Searching among crystals of two elements for a given density

In this exercise, the density of 14 crystals of two elements is calculated candidate by candidate with B3LYP in VASP, until one is found at 3.5 g/cm³ within 0.4 g/cm³.

We have at our disposal the mean atomic mass of each candidate, listed in the table below.

| candidate | structure | mean atomic mass (u) |
|---|---|---|
| SiF | CsCl type | 23.54 |
| MnO | rock salt | 35.47 |
| TiAl | CsCl type | 37.42 |
| MgO | WC type | 20.15 |
| PtSe | rock salt | 137.03 |
| EuS | rock salt | 92.01 |
| NbSi | CsCl type | 60.50 |
| HfO2 | fluorite | 70.16 |
| SnSe | zinc blende | 98.84 |
| AlRu | CsCl type | 64.03 |
| AlFe | CsCl type | 41.41 |
| AuW | zinc blende | 190.41 |
| HfN | zinc blende | 96.25 |
| TaTe | CsCl type | 154.27 |

Earlier results for crystals of two elements show that those with a higher mean atomic mass mostly have a higher density as well. This guides the choice of the next candidate.

Starting with MnO, we obtain 5.2 g/cm³. Too high a value calls for a lower mean atomic mass. The next candidate is MgO, at 20.15 u, and it yields 3.4 g/cm³. This crystal is therefore the one sought, and the search ends here.